# Control of the thickness of a film with (001) faces to set the band gap of CaSe (rock salt)

Calculations with PBEsol (Quantum ESPRESSO) are used to find the thickness of a film with (001) faces that brings the band gap of CaSe (rock salt) to 2.062 eV, within 0.020 eV. Calculations are available only at the following settings: 5.9, 8.8, 11.8 and 14.7 Å.

The search starts at 8.8 Å, giving 2.111 eV. The value exceeds the target, and the direction of change is not yet known. A run at 5.9 Å gives 2.318 eV.

The result moved further from the target, so the setting is reversed to 14.7 Å, yielding 1.999 eV. The results at 8.8 Å and 14.7 Å bracket the target. A run at 11.8 Å, between them, yields 2.049 eV. This agrees with the target within the tolerance. The search ends after four runs.

All runs described above are listed below in the order performed.

| thickness (Å) | band gap (eV) |
|---|---|
| 8.8 | 2.111 |
| 5.9 | 2.318 |
| 14.7 | 1.999 |
| 11.8 | 2.049 |